Calculations with PBEsol in VASP were run to find the biaxial strain in the (010) plane that brought the density of Al2GaP3 (C222) to 3.01 g/cm³ within 0.01 g/cm³. Only the settings -3, -2, -1 and 0 % were available for runs.

The starting point was 0 %. The result was 2.95 g/cm³. Because stretching a crystal usually lowers its density, and because the value so far was too low, the search continued with -1 %. This run gave 2.98 g/cm³. A straight-line estimate through the last two results gave roughly -2.0 %. Rounded to the nearest available setting, -2 %, this yielded 3.01 g/cm³. The result met the target of 3.01 g/cm³ within the tolerance, so no further runs were made.